Mean nearest-neighbour distance of SnTeS (P3m1) as a function of pressure

The question is at which pressure the mean nearest-neighbour distance of SnTeS (P3m1) reaches 2.726 Å, within 0.002 Å. I answered it with PBE+D3(BJ) calculations in VASP. The runs are limited to 0, 2, 4 and 6 GPa.

I started at 0 GPa. That gives 2.765 Å. Right now the value is too high. Since pressure usually brings the atoms closer together, I moved to 4 GPa. The value there is 2.738 Å.

A linear estimate through the last two runs points to about 5.8 GPa. 6 GPa is the nearest setting available, and it gives 2.725 Å. That is close enough to the target of 2.726 Å, and I stopped there.